Our question: which of 8 crystals that contain manganese has a net spin moment per atom of 1.22 μB, within 0.09 μB? We calculate the net spin moment per atom for one candidate at a time, with HSE06 in the unnamed plane-wave code. All structures had already been relaxed with PBEsol. The calculations here used those structures. Before we start, here is the density of states near the Fermi level of each candidate, taken from earlier calculations.

| candidate | structure | DOS within 0.2 eV of the Fermi level (states/eV per atom) |
|---|---|---|
| MnAlCo2 | Heusler | 0.7 |
| Mn4N | Pm-3m | 0.5 |
| Mn3Sn | P6_3/mmc | 0.4 |
| BaMn2Pb2 | I4/mmm | 0.2 |
| Mn3Ge | P6_3/mmc | 0.4 |
| MnNiSn | P6_3/mmc | 0.3 |
| MnAl | P4/mmm | 0.5 |
| Ba2TiMnSe6 | P-3m1 | 0.1 |

In earlier results for crystals that contain manganese, density of states near the Fermi level and net spin moment per atom mostly rise together. So we pick candidates by their density of states near the Fermi level.

We begin with BaMn2Pb2. Its calculated net spin moment per atom is 0.00 μB. Since the value is too low, a crystal with a higher density of states near the Fermi level is chosen next. This is Mn3Sn, with 0.4 states/eV per atom, and it gives 2.64 μB. A linear estimate from the last two results points to a density of states near the Fermi level near 0.3 states/eV per atom. The closest remaining candidate is MnNiSn, with 0.3 states/eV per atom. Its result is 1.37 μB. The search is over, and it found no match. Keep in mind what the rule told us. The wanted density of states near the Fermi level lies between 0.2 states/eV per atom and 0.3 states/eV per atom. Every untried candidate falls outside this range. For reference, MnNiSn gave the closest result, 1.37 μB.